Which of 8 crystals of space group P6_3 has a minimum direct gap of 3.846 eV, within 0.090 eV? We calculate the minimum direct gap one candidate at a time with PBEsol in ABINIT 10.8.3. We already have the mean atomic mass for all candidates, as listed below.

| candidate | mean atomic mass (u) |
|---|---|
| LiIO3 | 36.4 |
| LuH3O3 | 32.3 |
| KGaSiO4 | 28.7 |
| LiS3I | 46.0 |
| LiSe3I | 74.2 |
| KAlSiO4 | 22.6 |
| KGaGeO4 | 35.1 |
| KGaSnO4 | 41.6 |

In earlier results for crystals of space group P6_3, the ones whose mean atomic mass is higher mostly have a minimum direct gap that is smaller, so the mean atomic mass is a useful guide here. The search begins with KGaSnO4. Its minimum direct gap is 2.413 eV. Below the target. KAlSiO4 has a lower mean atomic mass, 22.6 u, and gives 4.608 eV. The linear estimate from the last two results is a mean atomic mass of about 29.2 u. We take KGaSiO4, at 28.7 u the nearest one left, and get 4.117 eV. Following a straight line through the two latest results, we aim for a mean atomic mass of about 32.1 u. That points to LuH3O3 (32.3 u), which gives 3.822 eV. That matches the target of 3.846 eV, and the search ends after four runs.